Biaxial strain in the (001) plane and the density of YPt3 (Cu3Au type)

We seek the biaxial strain in the (001) plane at which YPt3 (Cu3Au type) has a density of 15.869 g/cm³, within 0.020 g/cm³. The answer comes from PBE calculations in VASP. The calculations can be done at -1, 0, +1 and +2 % only.

At 0 %, the first run yields 16.002 g/cm³. The value so far is too high. It is known that stretching a crystal usually lowers its density. The next run therefore used +2 % and gave 15.722 g/cm³.

The last two runs suggest, on a straight line, about +0.9 %. So the next run is at +1 %, the nearest setting. It gives 15.858 g/cm³. The target of 15.869 g/cm³ is reached at +1 %, with 15.858 g/cm³.